Which biaxial strain in the (0001) plane gives WMoS4 (P-6m2) a volume per atom of 18.63 Å³, to a tolerance of 0.07 Å³? Runs with PBE+D3(BJ) in GPAW settle the question. Calculations are available at the following settings only: 0, +1.5, +3 and +4.5 %.

The first calculation, at 0 %, yields 17.33 Å³. The value so far is too low. Since stretching a crystal usually gives it more volume, the next setting is +3 %, which gives 18.21 Å³. From the last two runs, a linear estimate puts the target at about +4.4 %. At +4.5 %, the nearest setting to this, the result is 18.66 Å³. That result lies within the tolerance, and the search is complete.